We used VASP 6.6.1 with PBE to work out which biaxial strain in the (001) plane gave ZrHf3O8 (Pmm2) a volume per atom of 11.62 Å³, allowing 0.03 Å³ either way. Only the settings -1.6, -0.8, 0, +0.8 and +1.6 % are admissible for the calculations.

At 0 %, the starting point, the calculation gave 11.30 Å³.

Since stretching a crystal usually gives it more volume, and our value was too low, we went to +0.8 % next. It came out at 11.45 Å³.

From the last two runs, a linear estimate gave about +1.71 %. We could not run exactly there, so we took +1.6 % and got 11.60 Å³.

So we had hit the target within the tolerance and stopped.